Pressure as a means of setting the maximum zone-centre phonon frequency without LO shift of AlN (wurtzite)

At what pressure does the maximum zone-centre phonon frequency without LO shift of AlN (wurtzite) reach 769.81 cm⁻¹, within 4.00 cm⁻¹? We answer this with PBEsol calculations in Quantum ESPRESSO 7.5. Runs are limited to 0, 5, 10, 15 and 20 GPa, and no intermediate settings are available.

The first run, at 0 GPa, gives 714.96 cm⁻¹. A value that is too low at the outermost setting leaves only one direction for the search. The next run therefore used 10 GPa, and the value obtained was 752.98 cm⁻¹. Drawing a straight line through the two most recent points gives about 14.4 GPa for the target. The closest setting we can use is 15 GPa, and it yields 770.54 cm⁻¹. With this, the target of 769.81 cm⁻¹ is met within the tolerance, and the search stops here.

The runs described above are listed in the table below in the order in which they were carried out.

| pressure (GPa) | max. phonon at Γ, no LO shift (cm⁻¹) |
|---|---|
| 0 | 714.96 |
| 10 | 752.98 |
| 15 | 770.54 |